This section seeks, among 11 crystals that contain oxygen, a crystal whose volume per atom equals 17.5 Å³ to within 0.3 Å³, with each candidate calculated in turn using SevenNet-0 as implemented in SevenNet.

The search can draw on the mean atomic mass, known for every candidate and set out in the table below.

```
candidate   structure  mean atomic mass (u)
Mg4SiSnO8       F-43m                 26.57
ZrTiO4         Pmc2_1                 33.85
BaNaSnBiO6      F-43m                 58.40
Li7InO4          C2/m                 18.95
Ba2TaFeO6      P4/mmm                 60.74
Ba2LaTaO6        Amm2                 69.05
BaCaTi2O6      P4/mmm                 36.91
MgZn3CdO5          Cm                 41.28
Ba3HfO5        I4/mcm                 74.50
ZrNbPb2O6        P4mm                 69.45
GdAgSeO        I4_1md                 90.02
```

Among crystals that contain oxygen, a higher mean atomic mass has mostly gone together with a larger volume per atom in earlier results, which provides a guide for the search.

1. The search opens with ZrNbPb2O6, for which the volume per atom comes to 14.6 Å³.
2. With the value too low, the next choice is GdAgSeO, which has a higher mean atomic mass of 90.02 u and gives 19.7 Å³.
3. From a straight line through the last two results, the target should correspond to a mean atomic mass of roughly 81.15 u, and the nearest remaining candidate, Ba3HfO5 with 74.50 u, gives 19.4 Å³.

After three runs, the search ends without a match. Taken together with the rule that guided the selection, the results so far place the wanted crystal at a mean atomic mass between 69.45 u and 74.50 u, yet none of the candidates still untried falls within that interval. The closest result obtained was that of Ba3HfO5, at 19.4 Å³.